Reaching a set volume per atom in Si3GeO8 (C2/m) by varying the biaxial strain in the (010) plane

Which biaxial strain in the (010) plane puts the volume per atom of Si3GeO8 (C2/m) at 8.538 Å³, within 0.010 Å³? Calculations with PBE in Quantum ESPRESSO settle it. Runs are only available at 0, +0.75, +1.5 and +2.25 %.

A first run at 0 % gives 8.457 Å³. The value is too low, and since stretching a crystal usually gives it more volume, the next run uses +0.75 %. It gives 8.543 Å³.

That is close enough, so the search stops after two runs. Interpolated, the exact value 8.538 Å³ falls at about +0.706 %.